Required pressure for a given lattice parameter c of TaMo2N3 (P-3m1)

I want to know at what pressure the lattice parameter c of TaMo2N3 (P-3m1) comes to 7.304 Å, within 0.004 Å, and I determine this from PBEsol calculations run in VASP 6.6.1. The settings open to me are 0, 3, 6 and 9 GPa. Nothing in between can be run.

The first run, at 9 GPa, gives 7.256 Å. Status: the value is too low. From physics, pressure usually shortens the lattice parameters. I therefore ran 6 GPa next, which returned 7.277 Å.

A straight line through the last two runs reaches the target at about 2.1 GPa. The nearest available setting is 3 GPa, which gives 7.303 Å. That is within tolerance, so I stopped there.